The aim was to find the pressure at which the density of FeSi (P2_13) reached 6.84 g/cm³, within 0.02 g/cm³. Calculations with LDA in SIESTA 5.4.2 were used to answer this. The workflow allowed runs at 0, 4, 8, 12 and 16 GPa and at no other settings.

A first calculation was made at 12 GPa. The result was 6.94 g/cm³. Because pressure raises the density, a result that was too high indicated which side to search next. The workflow ran 4 GPa and obtained 6.75 g/cm³. The last two runs, joined by a straight line, pointed to about 7.8 GPa. At 8 GPa, the closest available setting, the result was 6.85 g/cm³. The result lay close enough to the target of 6.84 g/cm³, so the search stopped here.

The table below lists every run described above, in the order in which it was carried out.

| pressure (GPa) | density (g/cm³) |
|---|---|
| 12 | 6.94 |
| 4 | 6.75 |
| 8 | 6.85 |